For Ga2O3 (R-3c), a band gap of 4.58 eV is wanted, within 0.03 eV. The pressure that gives it is found from HSE06@PBE calculations in GPAW 26.7.0. Before these calculations, the structures had been relaxed with PBEsol. No settings other than 0, 3, 6 and 12 GPa can be used for the runs.

At 0 GPa, a first value of 4.41 eV is obtained.
Too low a value was returned by the first run. That run had been made at an extreme setting. For this reason the remaining candidates all lie on one side, and 3 GPa is taken next. The result is 4.57 eV.
This lies within the tolerance of the target. The search is finished after two runs.